Finding the pressure that gives GaSe (R3m) a chosen lattice parameter c

The question now is at which pressure the lattice parameter c of GaSe (R3m) reaches 23.0777 Å, to within 0.0800 Å. I answer it with HSE06+D3 calculations in VASP 6.6.1. The runs I have available cover 0, 1.5, 3 and 4.5 GPa and nothing in between.

At 0 GPa I obtain 24.4162 Å. I have a value that is too high. Because pressure usually shortens the lattice parameters, the next setting to try is 3 GPa, and it yields 23.0673 Å. This is near enough to 23.0777 Å, and the search is finished. Interpolated between the runs, the setting for exactly 23.0777 Å comes to about 2.98 GPa.